The aim is to find the strain along [0001] under uniaxial stress at which Ba3MgNb2O9 (P-3m1) has a minimum direct gap of 2.997 eV, within 0.008 eV. The runs use PBEsol in GPAW. Runs can be made at -3.6, -2.4, -1.2 and 0 % only.

The first run, at 0 %, gives 3.031 eV. A result that is too high at an extreme setting leaves settings on one side only. The search therefore continued with -2.4 %. This run gave 2.959 eV. A straight line through the last two runs reaches the target at about -1.1 %. The nearest available setting is -1.2 %. It gives 2.998 eV. This is close enough to the target. The search took three runs in all.